# Determination of the biaxial strain in the (001) plane at which Mg2ZnO3 (C2/m) attains a target density

For Mg2ZnO3 (C2/m), the biaxial strain in the (001) plane giving a density of 4.972 g/cm³, with a tolerance of 0.009 g/cm³, was searched for. The calculations were carried out at the rigid-ion Morse level using LAMMPS 22 Jul 2025. No runs can be carried out except at -3, -2, -1 and 0 %.

The search was started at 0 %. The result was 4.786 g/cm³.

So far the result is too low. It is known that stretching a crystal usually lowers its density. Accordingly, −2 % is chosen as the next setting, and 4.911 g/cm³ is obtained.

The last two results, joined by a straight line, place the target at about −3.0 %. At −3 %, the nearest setting available, 4.973 g/cm³ was obtained.

The target of 4.972 g/cm³ is thus met within the tolerance, and the search is ended after three runs.